The aim is to find which of 9 crystals that contain copper has a volume per atom of 11.889 Å³, to within 0.200 Å³. The volume per atom is calculated with PBE in VASP, one candidate at a time. Known values of mean atomic mass for the candidates are as follows.

```
candidate   structure  mean atomic mass (u)
Al5Cu3Au2        C2/m                  71.9
MgCu5O6          P3m1                  36.5
Zr4CuHg        P4/mmm                 104.8
Cu2AuPdSn2       Cmmm                 111.3
Co2Ni2CuPd       P3m1                  67.5
CdCu5O6          P3m1                  43.8
CoCuSbP          P3m1                  68.8
Al3In2CuO8         Cm                  35.9
AlCu4            R-3m                  56.2
```

In earlier results for crystals that contain copper, a larger volume per atom was mostly found where the mean atomic mass was higher. This relation, limited to crystals that contain copper, is used to select candidates. The search starts with Cu2AuPdSn2, which gives 17.946 Å³. Too high, so the search moves to a lower mean atomic mass. AlCu4, at 56.2 u, yields 12.704 Å³. A straight line through the last two results puts the target at a mean atomic mass of about 47.6 u. Of the candidates left, CdCu5O6 comes closest (43.8 u), and it gives 12.452 Å³. The value is too high. A crystal with a lower mean atomic mass is taken next, MgCu5O6 (36.5 u), and gives 11.778 Å³. The crystal sought has therefore been found, after four runs.